### ScRuGe (P-62m): mean nearest-neighbour distance against biaxial strain in the (0001) plane

Runs with LAK in VASP are used to find the biaxial strain in the (0001) plane at which ScRuGe (P-62m) reaches a mean nearest-neighbour distance of 2.617 Å. A deviation of up to 0.001 Å is accepted. The runs are limited to -3.6, -2.4, -1.2 and 0 %.

We start at 0 %. The result is 2.628 Å. The value so far is too high. We know that stretching a crystal usually moves its atoms apart. This points to −2.4 % as the next setting. It gives 2.608 Å.

Drawing a straight line through the last two results gives about −1.3 %. The nearest setting we can use is −1.2 %. There the value is 2.617 Å. That is within the tolerance. The search ends at −1.2 %, with 2.617 Å, after three runs.